Our task is to find the biaxial strain in the (0001) plane at which Cs2Al2SO3 (R-3m) has a mean nearest-neighbour distance of 2.2728 Å, within 0.0020 Å. We shall do this by running PBE calculations in VASP. Each calculation has to use one of the settings listed here: -0.75, 0, +0.75 and +1.5 %.

The first run, at 0 %, gives 2.2555 Å. So far the value is too low. Since stretching a crystal usually moves its atoms apart, the next setting to try is +1.5 %, which gives 2.2774 Å.

With the target bracketed by 0 % and +1.5 %, the next setting is +0.75 %, which gives 2.2662 Å. Between the neighbouring settings +0.75 % and +1.5 %, the result passes the target of 2.2728 Å, yet neither lands within the tolerance. The search therefore ends without a match. The nearest result is 2.2774 Å, for +1.5 %, and interpolating in a straight line puts the target at about +1.19 %.